Searching crystals that contain aluminium for a target Young's modulus

To find a crystal with a Young's modulus of 123.2 GPa within 5.0 GPa among 14 crystals that contain aluminium, candidates are calculated one after another with PBEsol in VASP 6.6.1.

Earlier calculations give the volume per atom of each candidate, listed in the table below.

| candidate | structure | volume per atom (Å³) |
|---|---|---|
| ScAlBi2O6 | R-3 | 12.08 |
| InAlSb2 | R3m | 31.88 |
| AlGa3SbAs3 | Pmm2 | 24.12 |
| Al2Pt | antifluorite | 17.08 |
| AlIn3As3P | Amm2 | 26.08 |
| AlF3 | R-3c | 11.04 |
| Al2AsP | I-42d | 21.65 |
| Be2AlCuS4 | I-42m | 16.08 |
| ZnAlCdAgS4 | I-4 | 21.25 |
| Al2CoCu | Heusler | 12.04 |
| ScAlCu2O4 | P-3m1 | 11.28 |
| Al2InSb2As | Cm | 28.62 |
| NbAl2SbO8 | Cm | 11.82 |
| AlCuTe2 | Pmn2_1 | 27.06 |

Earlier results for crystals that contain aluminium show that those with a larger volume per atom mostly have a lower Young's modulus, and this guides the choice of candidates.

NbAl2SbO8 comes first and gives 199.8 GPa. With the result above the target, the search moves to a larger volume per atom and takes AlGa3SbAs3 (24.12 Å³), which gives 97.1 GPa. A linear estimate from the last two results places the target near a volume per atom of 20.99 Å³. The closest remaining candidate is ZnAlCdAgS4 (21.25 Å³), which yields 63.0 GPa. ZnAlCdAgS4 does not follow the rule of thumb, since its result lies further from the target. Factors besides the volume per atom play a part, and the search continues. Since the result falls short of the target, the next choice is Al2CoCu, whose volume per atom of 12.04 Å³ is smaller. It yields 184.7 GPa. Joining the last two points by a straight line gives about 16.69 Å³ as the volume per atom for the target. Among those left, Al2Pt at 17.08 Å³ is nearest, with a result of 114.0 GPa. The last two results, taken along a straight line, suggest a volume per atom of roughly 16.42 Å³. Among the candidates left, Be2AlCuS4 with 16.08 Å³ is the closest match and gives 124.3 GPa. This crystal meets the target of 123.2 GPa, so the search ends after six runs.